## Selecting among crystals of three elements by density

Which of 15 crystals of three elements has a density of 8.1 g/cm³, within 0.2 g/cm³? The density is calculated with PBE in the unnamed plane-wave code, one candidate at a time.

The table below lists the mean atomic mass of every candidate, known beforehand.

| candidate | structure | mean atomic mass (u) |
|---|---|---|
| AlB2Sb3 | P4/mmm | 69 |
| NbSnSe4 | I4/mmm | 88 |
| Zn3SnO3 | P-6m2 | 52 |
| AlB2H2 | Cmmm | 10 |
| MgCd3Te4 | P3m1 | 109 |
| BaBeC5 | R-3m | 29 |
| Au3SbS3 | Amm2 | 116 |
| Zr4HfGe3 | P6_322 | 95 |
| Mg3Cd2Te5 | R3m | 94 |
| ZnCd2S | P6/mmm | 81 |
| Sn5PbS6 | P4/mmm | 83 |
| Nb2PdSe4 | C2/m | 87 |
| Cd2HgS3 | P3m1 | 87 |
| MgBe2I6 | R-3 | 89 |
| Al2B3P5 | I-4m2 | 24 |

The choice of candidate rests on a trend from earlier results for crystals of three elements. Those with a higher mean atomic mass mostly show a higher density.

We start with MgBe2I6 and obtain 3.6 g/cm³. Below the target: the next choice is Au3SbS3, with a higher mean atomic mass of 116 u, giving 8.3 g/cm³. This is the crystal sought. It was found after two runs.